Choice of biaxial strain in the (0001) plane for a target volume per atom in AlN (wurtzite)

Task: find the biaxial strain in the (0001) plane that brings the volume per atom of AlN (wurtzite) to 10.16 Å³ (tolerance 0.03 Å³). Method: PBEsol, program: VASP. The calculations are restricted to the settings -2, -1, 0, +1 and +2 %.

The search begins at 0 %, where the value is 10.46 Å³.

The value so far is too high. Since stretching a crystal usually gives it more volume, the next run uses −2 %. It gives 10.16 Å³.

This meets the target 10.16 Å³ within the tolerance. The search ends, having taken two runs.